## Search over share of Ti replaced by Zr for a set density of Sc4Ti3O12 (R-3)

The density of Sc4Ti3O12 (R-3) should come to 4.25 g/cm³ (tolerance 0.02 g/cm³). The share of Ti replaced by Zr is varied, and each setting is calculated with PBE in Quantum ESPRESSO. The available settings are 0, 33.3, 66.7 and 100 %, and no others can be run.

The first setting tried is 0 %, which gives 4.13 g/cm³. First run used the outermost setting, and the value was too low. That leaves settings on one side only. Next: 33.3 %, which gives 4.26 g/cm³. Close enough to 4.25 g/cm³. Stopped after two runs. By interpolation, the 4.25 g/cm³ mark falls near 30.7 %.